**A screen of crystals of space group C2/m for a chosen bulk modulus**

Here the aim was a bulk modulus of 136.01 GPa, within 9.00 GPa, among 12 crystals of space group C2/m. Each candidate was calculated in turn at the PET-OMAD-S level in UPET.

Earlier calculations provide the volume per atom for every candidate, as given below.

| candidate | volume per atom (Å³) |
|---|---|
| Hf2Ru5N7 | 9.948 |
| Ba3Ge7Pb2 | 26.445 |
| Hf3Ti4N7 | 10.271 |
| NaTlSb2Se4 | 26.482 |
| Sc2Si2O7 | 11.478 |
| YSc5N6 | 11.678 |
| GaAlSb2 | 22.673 |
| In2Cu3RhO6 | 12.935 |
| Co2PtSnO4 | 10.760 |
| Li2HF | 8.017 |
| Pb6Te3Se2S | 30.373 |
| Ta5NbRu6 | 15.489 |

In earlier results for crystals of space group C2/m, those with a larger volume per atom were mostly found to have a lower bulk modulus, and the candidates were selected accordingly.

The first candidate, Sc2Si2O7, gives a bulk modulus of 164.18 GPa.

With the value above the target, we turned to In2Cu3RhO6, whose volume per atom is larger at 12.935 Å³, giving 142.22 GPa.

No other candidates were needed, because this crystal meets the target of 136.01 GPa within the tolerance.